# The lattice parameter a of CrSb (NiAs type) as a function of pressure

This section determines the pressure at which the lattice parameter a of CrSb (NiAs type) reaches 3.841 Å, within 0.007 Å. The answer is obtained from LDA calculations in VASP. The available runs are restricted to the settings 0, 5, 10 and 15 GPa.

At 0 GPa, the first run yields 3.897 Å.

It is known that pressure usually shortens the lattice parameters. With the present value too high, the appropriate next setting is 5 GPa, and it gives 3.838 Å.

The value is within the tolerance of the target, so the search stops here, after two runs in total.